The strain along [0001] under uniaxial stress at which the uniaxial stress of ZnS (P6_3mc) reaches -0.5 GPa, within 0.1 GPa, was sought by calculations at the Stillinger-Weber level with LAMMPS 22 Jul 2025. The accessible settings are restricted to -1.5, -0.75, +0.75 and +1.5 %, and no runs are possible at any other value.

The first run, at -1.5 %, gave -1.0 GPa.

So far the result is too low. It is known that more stretching needs more tensile stress. Accordingly, -0.75 % is chosen as the next setting, and -0.5 GPa is obtained.

This lies within the tolerance, and the search is ended.